## Selecting a crystal from films with (10-10) faces by its electron affinity

Which of 12 films with (10-10) faces has an electron affinity of 2.08 eV, within 0.09 eV? We calculate the electron affinity one candidate at a time with HSE06 in VASP. The calculations start from structures that had already been relaxed with PBE.

Earlier calculations provide the band gap for every candidate, as summarised below.

\begin{tabular}{lrrr}
\hline
candidate & crystal structure & film & band gap (eV) \\
\hline
SnPb2Te2Se(10-10) & P-3m1 & 15.7 Å & 0.88 \\
Y2Sc4Al3N9(10-10) & – & 8 Å, Y at the surface & 1.12 \\
NaS(10-10) & P-62m & 4.4 Å & 2.29 \\
ScAl2N3(10-10) & P-3m1 & 9.1 Å & 2.22 \\
BN(10-10) & wurtzite & 8.9 Å & 5.14 \\
Pb4SeS3(10-10) & R-3m & 6.2 Å & 0.82 \\
AlN(10-10) & wurtzite & 5.4 Å & 3.70 \\
GaSb(10-10) & wurtzite & 15.2 Å & 1.04 \\
Al6As5P(10-10) & P31m & 18.1 Å & 2.20 \\
Sc2GaN3(10-10) & P-3m1 & 10.9 Å & 1.96 \\
CuI(10-10) & wurtzite & 14.9 Å & 2.78 \\
CdS(10-10) & P6\_3mc & 10.9 Å & 2.10 \\
\hline
\end{tabular}

Among films with (10-10) faces, a larger band gap has mostly gone with a smaller electron affinity in earlier results, which helped direct the search.

1. The search starts with CuI(10-10), for which the electron affinity is 2.88 eV.
2. This is too high, so a crystal with a larger band gap comes next: AlN(10-10), whose band gap is 3.70 eV. It gives 2.77 eV.
3. Since the result lies above the target, we turn to a crystal with a larger band gap, namely BN(10-10) (5.14 eV), which yields 2.04 eV.

This is the crystal that was sought, and the search ends here.